# Screening crystals of space group R3m that contain carbon for a given Debye temperature

Search over 10 crystals of space group R3m that contain carbon for a Debye temperature of 475 K, within 10 K. Method: PET-MAD-S 1.6. Program: UPET 0.3.1. One candidate per run.

The mean atomic mass is known for all candidates and is given here.

<table>
<tr><th>candidate</th><th>mean atomic mass (u)</th></tr>
<tr><td>NbSiC2</td><td>36</td></tr>
<tr><td>TiWMoC2</td><td>70</td></tr>
<tr><td>MoGeC2</td><td>48</td></tr>
<tr><td>GeSn2C</td><td>81</td></tr>
<tr><td>VSiC2</td><td>26</td></tr>
<tr><td>TaSi4C5</td><td>35</td></tr>
<tr><td>TiWCN</td><td>64</td></tr>
<tr><td>TaSiC2</td><td>58</td></tr>
<tr><td>Ti2Si3C5</td><td>24</td></tr>
<tr><td>Si4GeC5</td><td>25</td></tr>
</table>

For crystals of space group R3m that contain carbon, earlier results indicate that the Debye temperature is mostly lower where the mean atomic mass is higher. The search uses this to decide which candidate to try. The first candidate is TiWCN. Its Debye temperature is 552 K. This is too high. The next candidate is TiWMoC2, whose mean atomic mass is higher, at 70 u. It gives 475 K. This is the one that was looked for, with the target of 475 K met.